## Locating a crystal of required formation energy among crystals that contain scandium

Problem: from 11 crystals that contain scandium, find a crystal with a formation energy of -2.883 eV/atom (tolerance 0.100 eV/atom). The formation energy is computed with r2SCAN+rVV10 in VASP 6.6.1 for one candidate at a time.

Earlier calculations have already determined the mean nearest-neighbour distance of each candidate. These values are listed here.

| candidate | mean nearest-neighbour distance (Å) |
|---|---|
| Sc3Al2InN6 (C2) | 2.12 |
| Sc2SeO2 (I4/mmm) | 2.28 |
| Sc4GeTe6S (P-3m1) | 2.85 |
| SrSc2B2O7 (R32) | 1.60 |
| ScPbPCl2 (P-6m2) | 2.75 |
| ScCuGe (P-62m) | 2.60 |
| ScPbAsBr2 (P-6m2) | 2.87 |
| Sc4GeTe7 (P-3m1) | 2.89 |
| ScRhGe (P-62m) | 2.61 |
| YScAlN3 (P3m1) | 2.22 |
| Sc2PbB2O7 (R32) | 1.60 |

The choice is guided by a trend seen in earlier results for crystals that contain scandium: where the mean nearest-neighbour distance is larger, the formation energy is mostly higher.

The search begins with ScPbPCl2, and the result is -0.900 eV/atom.

The result is above the target. The next candidate should have a smaller mean nearest-neighbour distance, and Sc2PbB2O7 (mean nearest-neighbour distance 1.60 Å) gives -2.827 eV/atom.

Since this value is within the tolerance of the target, the crystal is the one sought, found after two runs.